Task: find the biaxial strain in the (11-20) plane at which the minimum direct gap of AlInO3 (R3c) reaches 2.20 eV, within 0.02 eV. Calculations use PBEsol in SIESTA 5.4.2. Calculations are restricted to the settings 0, +1.5, +3 and +4.5 %.

Starting at +3 %, the result is 2.02 eV. The value falls short of the target. To establish which way to go, a run at 0 % follows. It gives 2.21 eV. This agrees with the target within tolerance, which ends the search.